Finding a crystal with a set mean nearest-neighbour distance among crystals of space group P2/m

Which of these 11 crystals of space group P2/m has a mean nearest-neighbour distance of 2.865 Å, to within 0.008 Å? We work through them one at a time with PBE+D3(BJ) in the unnamed code.

The table below lists the mean atomic mass of each candidate, which is already known.

```
candidate	mean atomic mass (u)
ZrTiSe4	75.8
Lu2PBrCl2	88.6
WSnS4	71.8
HfSnSe2S2	86.5
TiSnS4	49.1
FeCoO4	29.8
VPtSe4	93.7
TaPtS4	84.0
InCuI4	114.3
ZrPtSe4	100.4
ScTaSb2Cl2	90.1
```

Among crystals of space group P2/m, a higher mean atomic mass mostly goes with a larger mean nearest-neighbour distance, according to earlier results. This tells us where to look first.

First up is ZrTiSe4, with a result of 2.585 Å. The result is below the target. We move to a higher mean atomic mass and pick ZrPtSe4 (100.4 u), which gives 2.582 Å. With ZrPtSe4 we went further from the target instead of closer. The mean atomic mass clearly does not decide everything, but we continue. Since we fell short, we look for a higher mean atomic mass. InCuI4, at 114.3 u, gives 2.864 Å. That is within the tolerance, so this is the crystal we were looking for.